**Identifying a crystal with a prescribed maximum zone-centre phonon frequency without LO shift among crystals of space group C2/m**

Calculations with PBE in GPAW are used to find, among 15 crystals of space group C2/m, a crystal with a maximum zone-centre phonon frequency without LO shift of 207.80 cm⁻¹, within 20.00 cm⁻¹. The candidates are treated one at a time.

Earlier calculations provide the volume per atom for every candidate. These values are collected below.

| candidate | volume per atom (Å³) |
|---|---|
| TlBiSeS | 29.12 |
| Sr2ZrSnO6 | 13.89 |
| SiGe2 | 22.68 |
| CsRbLu2Se4 | 31.01 |
| LiPSe2 | 21.81 |
| Pb6SeS5 | 27.48 |
| MgGeO3 | 10.91 |
| AlGaS3 | 19.55 |
| TaNbAl6 | 15.99 |
| AlInCu2O4 | 12.26 |
| Li2ScBiS4 | 20.03 |
| K5Br2Cl3 | 34.13 |
| SnC3O8 | 11.42 |
| TaNbGa6 | 16.12 |
| LiAg3Br4 | 24.21 |

Earlier results for crystals of space group C2/m show that those with a larger volume per atom mostly have a lower maximum zone-centre phonon frequency without LO shift. This tendency guides the choice of candidates here.

As the first candidate, AlInCu2O4 is calculated, yielding a maximum zone-centre phonon frequency without LO shift of 682.46 cm⁻¹.

To lower the result, a candidate with a larger volume per atom is selected, namely Pb6SeS5 (27.48 Å³). It yields 197.88 cm⁻¹.

The result matches the target of 207.80 cm⁻¹ within the tolerance, so this crystal is identified as the one sought.